The question here is which share of O replaced by F gives NbVO4 (Imm2) a maximum atomic spin moment of 1.551 μB, to within 0.040 μB. Calculations with PBEsol, run in VASP 6.6.1, are used to answer it. We can perform runs at 0, 6.25, 12.5 and 25 %, but at no other settings.

Starting at 25 %, the result is 2.254 μB. The value obtained at the extreme setting used first is too high. This leaves only the settings on one side to be examined, beginning with 6.25 %, for which the calculation gives 1.686 μB. A straight line through the last two runs reaches the target at about 1.8 %. The nearest available setting is 0 %, which gives 1.538 μB. The deviation from the target is now within the tolerance. The search therefore ends after three runs.

To close the protocol, the runs are listed below in the same order in which they were made.

```
share replaced (%)  max. spin moment of an atom (μB)
25                                             2.254
6.25                                           1.686
0                                              1.538
```